My aim in this section is to find the pressure at which TiSiTe2 (Pmm2) attains a Fermi velocity of 2.46 ×10⁵ m/s, to within 0.02 ×10⁵ m/s. The calculations were done with r2SCAN, using VASP. The geometries come from an earlier relaxation with rev-vdW-DF2. The available data are limited to the settings 0, 1.5, 3 and 4.5 GPa.

The run at 4.5 GPa, with which I began, gives 2.68 ×10⁵ m/s.

I began at one end of the range of settings, and the result there was too high. All remaining candidates lie on the opposite side, so the second run uses 1.5 GPa. It gives 2.47 ×10⁵ m/s. This meets the target of 2.46 ×10⁵ m/s within the tolerance, which concludes the search.